**Finding a crystal with a given formation energy among crystals that contain nickel**

Here it is shown how one of 15 crystals that contain nickel can be found with a formation energy within 0.0400 eV/atom of -0.7884 eV/atom. Each calculation is made with PBE in SIESTA 5.4.2 and covers a single candidate.

For all candidates, the mean atomic mass is known in advance. It is given in the table below.

```
candidate       structure  mean atomic mass (u)
Ti4Ni2PdPtSi4          Pm                    60
NiCuAg2Au4Sn4        C2/m                   133
Al4NiCuPt2           Amm2                    78
Co2Ni2PdPt3          Pmm2                   116
Ni2W               I4/mmm                   100
Ni2PdRuGe4             Pm                    77
LiFeNiPt             Pmmm                    79
FeNi3                C2/m                    58
Ni2Au              I4/mmm                   105
Ni3MoSi2Ge2            Pm                    59
CaNi4S8              R-3m                    41
MnNi2Sn           Heusler                    73
Cd3Ni          Cu3Au type                    99
Al5CoNiPt2Ru         Amm2                    74
YTiCoNi            Pmc2_1                    64
```

For crystals that contain nickel, the mean atomic mass and the formation energy have mostly risen together in earlier results: a higher mean atomic mass went with a higher formation energy. The next candidate is chosen on this basis. To begin with, the formation energy of Al4NiCuPt2 is calculated. It is -0.7085 eV/atom. The value is too high. The next candidate is therefore Al5CoNiPt2Ru, whose mean atomic mass of 74 u is lower, and -0.7881 eV/atom is found for it. With this crystal the target is reached, so no further candidates need to be calculated.